# The distance to the site's neighbours of TiCo2Sn (Heusler) as a function of share of Co replaced by Ni

We ask at which share of Co replaced by Ni the distance to the site's neighbours of TiCo2Sn (Heusler) reaches 2.622 Å, within 0.001 Å. MACE-MPA-0 calculations in MACE 0.3.16 answer this. Calculations are available only at 0, 6.25, 12.5 and 25 %.

A first run at 25 % yields 2.634 Å. The search began at an end of the available settings. That result exceeds the target. The next candidate is 6.25 %, on the only side left. It yields 2.630 Å. The change was in the right direction but too small. We go further, to 0 %, and obtain 2.622 Å. The target is reached within the tolerance. In total, three runs were made.

The following table gives every run in sequence.

| share replaced (%) | mean distance to neighbours (Å) |
|---|---|
| 25 | 2.634 |
| 6.25 | 2.630 |
| 0 | 2.622 |